The aim of this part is to find the share of P replaced by S at which the lattice parameter b of TaNbP2 (Pmm2) reaches 3.318 Å, to within 0.002 Å, using PET-MAD-S 1.6 calculations in UPET. Only the settings 0, 6.25, 12.5 and 25 % were available for the runs.

The first run, at 0 %, gives 3.335 Å. Run one used an end setting and came out too high. That leaves settings on one side only. Next is 6.25 %, which gives 3.327 Å.

A linear estimate from the last two runs puts the target near 13.3 %, so I chose the nearest available setting, 12.5 %, where the result is 3.317 Å. This value is sufficiently close to the target, and so no further runs were needed.